The question is which of 13 crystals of the WC type that contain oxygen has a volume per atom of 15.44 Å³, within 0.30 Å³. Candidates were calculated one after another with PBE using VASP.

The following table gives the known mean atomic mass of every candidate.

| candidate | mean atomic mass (u) |
|---|---|
| InO | 65.4 |
| SrO | 51.8 |
| SnO | 67.4 |
| MnO | 35.5 |
| GdO | 86.6 |
| GaO | 42.9 |
| NdO | 80.1 |
| MgO | 20.2 |
| CaO | 28.0 |
| HoO | 90.5 |
| PbO | 111.6 |
| CuO | 39.8 |
| CoO | 37.5 |

Earlier results for crystals of the WC type that contain oxygen show that those with a higher mean atomic mass mostly have a larger volume per atom. This relation was used to guide the choice of candidates.

First, CaO was calculated, yielding a volume per atom of 14.20 Å³.

Too low a result led to the choice of a crystal with a higher mean atomic mass, namely CoO (37.5 u), which yielded 9.40 Å³.

The calculation for CoO contradicted the rule of thumb by moving away from the target. Other factors besides the mean atomic mass are therefore involved, and the search was continued. As the value fell short of the target, GdO, whose mean atomic mass is higher at 86.6 u, was calculated next and gave 15.37 Å³.

This crystal was therefore identified as the one sought, after three runs.